At which biaxial strain in its plane does the ionisation energy of SnSe2 (single layer) reach 6.14 eV, within 0.02 eV? We answer this with PBE calculations in VASP. The accessible settings are restricted to -1.2, 0, +1.2 and +2.4 %.

The first run, at 0 %, gives 6.05 eV. The value is too low. To learn which way to move, a second run at -1.2 % is made, giving 5.93 eV.

The last two results, joined by a straight line, meet the target at roughly +0.9 %. At +1.2 %, the nearest setting, the calculation yields 6.15 eV. This lies within the tolerance, and the search ends after three runs.